### Elastic constant C11 across crystals of three elements

There are 13 crystals of three elements to choose from. We want one whose elastic constant C11 is 276.6 GPa, to within 9.0 GPa. The elastic constant C11 is calculated for each candidate in turn, with MACE 0.3.16 at the MACE-MPA-0 level.

The table below shows the mean nearest-neighbour distance for each candidate. These values come from earlier calculations.

| candidate | structure | mean nearest-neighbour distance (Å) |
|---|---|---|
| Hf2Ta3C5 | I4/mmm | 2.2410 |
| Y2InPb5 | I4/mmm | 3.4209 |
| In6SbAs5 | P3m1 | 2.6935 |
| ZnAlPd | half-Heusler | 2.5758 |
| NiSn3P4 | I-42m | 2.3258 |
| TiWSi4 | P4/nmm | 2.6080 |
| Li8RhO6 | P6_3cm | 1.9407 |
| Ti3AlC | Pm-3m | 2.2485 |
| NiPdSi | P3m1 | 2.3475 |
| In2AsP | P3m1 | 2.6103 |
| Ge4SnSe5 | R-3m | 2.8529 |
| Al2Ni7Si2 | P-6m2 | 2.3497 |
| Hf3Si3N8 | P-6 | 1.8305 |

The choice is guided by earlier results for crystals of three elements. They show that a larger mean nearest-neighbour distance mostly comes with a lower elastic constant C11.

1. For NiPdSi, the first candidate, we get 243.8 GPa.
2. Since the value is too low, we look for a smaller mean nearest-neighbour distance. Ti3AlC has 2.2485 Å. It gives 280.7 GPa.

This crystal meets the target of 276.6 GPa within the tolerance. We stop here, after two runs.